To find where the lattice parameter b of Al3B4N7 (Cm) comes to 5.718 Å, within 0.040 Å, we vary the pressure and calculate each setting with r2SCAN+rVV10 in the unnamed code. Each candidate setting must come from this list: 0, 2, 4, 6 and 8 GPa.

At 0 GPa, the calculation returns 6.492 Å. So far the result is too high, and physics points the way: pressure usually shortens the lattice parameters. The search therefore tries 2 GPa and obtains 6.192 Å. A straight line through the last two runs reaches the target at about 5.2 GPa. The nearest available setting is 6 GPa, and it gives 5.828 Å. Fitting a straight line to the last two runs, we expect the target at about 7.2 GPa. The run at 8 GPa, the nearest setting, returns 5.700 Å. The value falls inside the tolerance around the target, which ends the search after four runs.

Here are all the runs, in the order they were made.

```
pressure (GPa)	b (Å)
0	6.492
2	6.192
6	5.828
8	5.700
```